Using HSEsol in VASP, we calculate the band gap of 8 crystals that contain cadmium one after the other until one of them comes within 0.04 eV of 1.67 eV. Before these calculations, the structures were relaxed with a different method, PBEsol. The table below lists the mean atomic mass of each candidate, which is already known.

| candidate | structure | mean atomic mass (u) |
|---|---|---|
| Cd3Hg2Se3S2 | R3m | 104 |
| CdSe2 | Pa-3 | 90 |
| CdTe | rock salt | 120 |
| CdS | NiAs type | 72 |
| BeCdSeS | P3m1 | 58 |
| In2CdTe4 | I-4 | 122 |
| CaCdAsCl | P-6m2 | 66 |
| ZnCdTe2 | R3m | 108 |

In crystals that contain cadmium, as earlier results show, the band gap mostly decreases as the mean atomic mass becomes higher. This served as our guide in the search. The search begins with In2CdTe4. Its band gap is 1.45 eV. Since the value is too low, the next choice is ZnCdTe2, with a lower mean atomic mass of 108 u. Its result is 1.53 eV. A linear estimate from the last two results gives a mean atomic mass of about 84 u. The closest remaining candidate is CdSe2, at 90 u. It gives 1.56 eV. To bring the value up, we take CdS, which has a lower mean atomic mass (72 u). This gives 1.66 eV. That matches the target of 1.67 eV, and the search stops after four runs.